## Search over biaxial strain in the (001) plane for a target band gap of SiGeS4 (I-4)

Search over biaxial strain in the (001) plane for SiGeS4 (I-4). Target band gap: 2.113 eV within 0.007 eV. Each run is an LDA calculation in GPAW 26.7.0. Structures come from an earlier relaxation with PBEsol. Calculations can be done for -1, 0, +1 and +2 % and for no other settings.

The search starts at 0 %, which gives 2.159 eV.

Above target. With one point the trend is unknown, so +2 % is tried next. Result: 2.248 eV.

By a straight line through the last two results, the target lies near -1.0 %. -1 % is the closest setting available. It yields 2.111 eV.

This lies within the tolerance. The search ends.